The strain along [001] under uniaxial stress at which BaSrNiWO6 (F-43m) reaches a target volume per atom

The question here is which strain along [001] under uniaxial stress sets the volume per atom of BaSrNiWO6 (F-43m) to 12.44 Å³, within 0.01 Å³, and we answer it with PBEsol calculations in VASP. Only the settings -1.6, -0.8, 0, +0.8 and +1.6 % are open to calculation.

Our first run uses +1.6 % and returns 12.56 Å³. So far the result is too high, and stretching a crystal usually gives it more volume. The search therefore continues with +0.8 % and obtains 12.51 Å³. From a linear estimate through the last two runs, the target lies at about −0.32 %. The closest setting we can use is 0 %, which gives 12.47 Å³. Drawing a straight line through the last two results, we expect the target at about −0.60 %. The nearest setting, −0.8 %, yields 12.43 Å³. This lies within the tolerance of the target, so the search ends.